Goal: pick, from 12 crystals of space group P-6m2 that contain bromine, a crystal with a maximum zone-centre phonon frequency without LO shift of 158.63 cm⁻¹ within 7.00 cm⁻¹. The maximum zone-centre phonon frequency without LO shift comes from PBEsol runs in VASP 6.6.1, one candidate at a time. Earlier calculations give the mean nearest-neighbour distance of each candidate, as listed below.

```json
[
  {"candidate": "Tl3IBr2", "mean nearest-neighbour distance (Å)": 3.31},
  {"candidate": "Ca2AsBr", "mean nearest-neighbour distance (Å)": 2.90},
  {"candidate": "K3IBr2", "mean nearest-neighbour distance (Å)": 3.34},
  {"candidate": "Ca2BrCl3", "mean nearest-neighbour distance (Å)": 2.66},
  {"candidate": "Cd2BrCl3", "mean nearest-neighbour distance (Å)": 2.55},
  {"candidate": "KSn2AsBr2", "mean nearest-neighbour distance (Å)": 3.07},
  {"candidate": "KTiPBr2", "mean nearest-neighbour distance (Å)": 2.62},
  {"candidate": "CaCdAsBr", "mean nearest-neighbour distance (Å)": 2.76},
  {"candidate": "RbGe2AsBr2", "mean nearest-neighbour distance (Å)": 2.96},
  {"candidate": "Zn2PBr", "mean nearest-neighbour distance (Å)": 2.48},
  {"candidate": "RbSr2AsBr2", "mean nearest-neighbour distance (Å)": 3.21},
  {"candidate": "RbTiPBr2", "mean nearest-neighbour distance (Å)": 2.65}
]
```

The choice draws on earlier results for crystals of space group P-6m2 that contain bromine: where the mean nearest-neighbour distance is larger, the maximum zone-centre phonon frequency without LO shift is mostly lower.

First, KTiPBr2 yields 329.78 cm⁻¹. The result exceeds the target. We move to a larger mean nearest-neighbour distance and take K3IBr2 (3.34 Å), which yields 153.64 cm⁻¹. That result matches the target within the tolerance, and this crystal is the one the search looks for.